The aim is to find, by calculation with PBEsol in the unnamed plane-wave code, the biaxial strain in the (001) plane for which the mean nearest-neighbour distance of ZrSiO4 (I4_1/amd) equals 1.7203 Å within 0.0010 Å. Calculations are available at -1, 0, +1 and +2 % and at no other settings.

Starting at 0 % gives a value of 1.7135 Å. The value so far is too low. Since stretching a crystal usually moves its atoms apart, the next setting is +2 %, which gives 1.7270 Å. The linear estimate from the last two runs is about +1.0 %, and the nearest available setting, +1 %, yields 1.7203 Å. That is close enough to the target of 1.7203 Å, so no further run is needed.